Calculations with LDA in CP2K were used to find the share of Sb replaced by As at which Al5InSb6 (Pm) attains a lattice parameter b of 4.368 Å, within 0.020 Å. Calculations can be performed only at the following settings: 0, 16.7, 66.7, 83.3 and 100 %.

A first run was made at 16.7 % and gave 4.312 Å. As the value was too low and the direction of change was not yet known, a second run was made at 66.7 %. It gave 4.145 Å. The direction proved wrong, and a run on the opposite side at 0 % gave 4.359 Å. The target of 4.368 Å was thus met within the tolerance, and no further runs were made.